For TiO2 (Fd-3m), the pressure is to be found at which the band gap equals 3.34 eV to within 0.01 eV. The question is answered by calculations with PBE, using FLEUR MaX-R8.1. No settings other than 0, 1.5, 3 and 4.5 GPa were considered in the calculations.

At 1.5 GPa, the first run yields 3.32 eV.

The result lies below the target. To find the direction, a second run is performed at 0 GPa, which yields 3.25 eV.

The last step moved away from the target. A run at 3 GPa, on the other side, gives 3.38 eV.

No setting met the tolerance. The target 3.34 eV lies between the results for the neighbouring settings 1.5 GPa and 3 GPa, but neither result falls within the tolerance. The closest result, 3.32 eV, was obtained with 1.5 GPa. A linear interpolation between the two results reaches the target at about 2.0 GPa.

The runs are summarized in the following table in the order in which they were made.

```
pressure (GPa),band gap (eV)
1.5,3.32
0,3.25
3,3.38
```